This search asks which of 9 crystals that contain carbon reaches a shear modulus of 163 GPa, with a tolerance of 4 GPa. The calculations use MACE-MPA-0 in MACE 0.3.16 and treat the candidates one by one. We can draw on earlier calculations here, since they give the formation energy of every candidate. The table that follows summarizes them.

```
candidate,structure,formation energy (eV/atom)
Fe4C,Pm-3m,0.066
Hf7TaC5,Cm,-0.790
LaNbC2,P4/mmm,0.182
HfCo3C2,P6/mmm,-0.165
SiC,zinc blende,-0.278
Hf2Ta3NbC6,Cm,-0.786
TaSiC2,R3m,0.048
ZrHf4C4N,R3m,-1.195
CrMo3C2N2,P-3m1,-0.148
```

Earlier work on crystals that contain carbon shows a trend that helps here, since a higher formation energy tends to come with a lower shear modulus. Following this trend, we can pick the next candidate more sensibly.

For Fe4C, the first candidate, the result is 104 GPa. The result is too low. Following our rule, we turn to HfCo3C2, which has a lower formation energy of -0.165 eV/atom, and obtain 169 GPa. Estimate by straight line: formation energy ≈ -0.144 eV/atom. Next CrMo3C2N2 (-0.148 eV/atom): 161 GPa. So this is the crystal we were looking for, with a result close enough to 163 GPa. The search took three runs.